The question here is which of 10 crystals of space group Pm has a mean nearest-neighbour distance of 2.22 Å, to within 0.02 Å. I calculated the mean nearest-neighbour distance of the candidates one after another with PET-OMat-S, using UPET 0.3.1.

For all candidates the mean atomic mass is available beforehand. I list it in the following table.

```
candidate    mean atomic mass (u)
MgZn3SeS3                      49
Al4GaInB2P8                    35
NiCu5Sn2                       77
Mn5Ni4Pt3                      91
MgSnO2                         44
Zr2HfWSi4                      82
CoNi3Si4                       43
Al7GaP4N4                      27
HfNiRu2Si4                     69
AlGa3As3P                      61
```

Among crystals of space group Pm, a higher mean atomic mass has in earlier calculations mostly gone together with a larger mean nearest-neighbour distance, and I relied on this to choose the next candidate.

The first candidate was CoNi3Si4, for which I obtained a mean nearest-neighbour distance of 2.28 Å. With the result too high, I selected Al4GaInB2P8, which has a lower mean atomic mass of 35 u. It yielded 2.21 Å. This agrees with 2.22 Å within the tolerance, so no further candidates needed to be examined.